Here is the search for a band gap of 7.1 eV, within 0.1 eV, among 13 crystals of space group R3. The band gap was calculated for one candidate at a time, with PBE0@PBE in GPAW 26.7.0. For the geometries, I used structures that had been relaxed with PBEsol beforehand. For guidance, the table below gives the known mean atomic mass of each candidate.

```
candidate     mean atomic mass (u)
ZrCdAu6Se3S3                   123
Li7TaO6                         23
Li2BiSbO6                       44
CsCdAs3O6                       51
HfZn2GeO6                       48
HfZn2SiO6                       43
AlInO3                          38
HfZn2PbO6                       61
YAlO3                           33
HfZn2SnO6                       52
Na2ZrMoO6                       33
Mg2SiSnO6                       29
MgHf2CdO6                       59
```

For crystals of space group R3, previous results suggest that where the mean atomic mass is higher, the band gap is mostly smaller. I let that guide the search.

First up was HfZn2GeO6, at 5.7 eV.

The value falls short, which calls for a lower mean atomic mass. Li7TaO6, with 23 u, gave 7.1 eV.

So this is the crystal in question, and the search ended after two runs.